### Crystals of space group Imma screened for a target degree of spin polarisation near the Fermi level

The question is this. Which of 8 crystals of space group Imma has a degree of spin polarisation near the Fermi level of 32 %, within 3 %? The degree of spin polarisation near the Fermi level is calculated for one candidate at a time, with PBEsol in GPAW 26.7.0. Each candidate's mean nearest-neighbour distance is available from earlier calculations. These values appear in the table that follows.

```
candidate  mean nearest-neighbour distance (Å)
FeCo                                    2.4221
CeFeRu                                  2.6179
LuVO3                                   2.0164
CeCoRu                                  2.6162
LaCoO3                                  2.0166
LaVO3                                   2.0589
YVO3                                    2.0224
AlCuRu                                  2.4657
```

Among crystals of space group Imma, a larger mean nearest-neighbour distance mostly goes with a lower degree of spin polarisation near the Fermi level. We use this to guide the search.

The starting candidate is LuVO3. The value obtained is 99 %. This is too high. The next candidate should have a larger mean nearest-neighbour distance. We take CeCoRu, with a mean nearest-neighbour distance of 2.6162 Å. It gives 31 %. With this result the target is met. The search ends here.